Goal: the thickness of a film with (11-20) faces at which the band gap of Cs2O (R-3m) reaches 0.592 eV, within 0.010 eV. Calculations use PBE in VASP 6.6.1. Calculations can be done for 4.3, 6.4, 8.5 and 10.7 Å and for no other settings.

Starting point: 6.4 Å. Result: 0.615 eV.

This is too high. One run does not show which way to go, so a second run is made at 4.3 Å. It gives 0.741 eV.

That step went the wrong way. Turning back to 8.5 Å gives 0.591 eV.

This is within the tolerance. The search ends here.